A target density of 6.822 g/cm³ for GeO2 (Pa-3), within 0.020 g/cm³, is approached by varying the pressure, with each run computed using CHGNet 0.3.0+D3(BJ) in the chgnet package. Calculations were restricted to 0, 3, 6 and 12 GPa.

The first run, at 0 GPa, gives 6.511 g/cm³. The current value was too low. Given that pressure raises the density, a run at 3 GPa was carried out, and 6.596 g/cm³ was found.

The target is estimated at roughly 11.0 GPa by a straight line through the last two points. The calculation is performed at the nearest available setting, 12 GPa, giving 6.823 g/cm³. This result is within the tolerance, so the search was concluded.